## Adjusting the density of Si7GeC6 (R3m) by pressure

The question addressed here is which pressure gives Si7GeC6 (R3m) a density of 3.40 g/cm³, with a tolerance of 0.01 g/cm³. The answer is obtained from rev-vdW-DF2 calculations in CP2K 2026.2. The set of admissible settings is restricted to 0, 1.5, 3 and 6 GPa.

The first run, at 3 GPa, gives 3.44 g/cm³.
At this stage the result is too high. It is known that pressure raises the density. The search therefore moves to 1.5 GPa, where the calculated value is 3.40 g/cm³.
This value agrees with the target of 3.40 g/cm³ within the tolerance, so no further run is required.